Matching a chosen band gap within crystals that contain sulfur

One at a time, 16 crystals that contain sulfur are calculated with PBE0 in VASP until one has a band gap of 6.7 eV, within 0.1 eV. The structures had been relaxed beforehand with r2SCAN.

Each candidate's mean atomic mass is known beforehand. The values are as follows.

| candidate | mean atomic mass (u) |
|---|---|
| Zn5Se2S3 (Cm) | 58 |
| Zn2CdHg5Se4S4 (Amm2) | 106 |
| Zn2BeSe2S (Imm2) | 55 |
| Hf2Sn2TeSe4S3 (P1) | 95 |
| Nb2S5 (C2/c) | 49 |
| Li2MgSnSe2S2 (Pc) | 47 |
| SrCu2S2 (I4/mmm) | 56 |
| Hg4Te2SeS (P3m1) | 146 |
| CuSiSbS (R3m) | 61 |
| Na4SeSO8 (F222) | 24 |
| CdHgTeS (Pmm2) | 118 |
| KTl2Bi3S6 (C2/m) | 106 |
| Cu2PbS2 (I4/mmm) | 80 |
| CdCu2SnSe2S2 (C2) | 73 |
| K2TlBi3S6 (C2/m) | 92 |
| CdHgSeS (P222_1) | 106 |

In earlier results for crystals that contain sulfur, the band gap was mostly smaller where the mean atomic mass was higher. This rule, limited to crystals that contain sulfur, informs the selection. The search starts with Zn5Se2S3, whose band gap comes out at 3.6 eV. The result falls short. Choosing a lower mean atomic mass leads to Na4SeSO8 (24 u), which gives 6.7 eV. The crystal matches the target of 6.7 eV, so no further crystals need checking.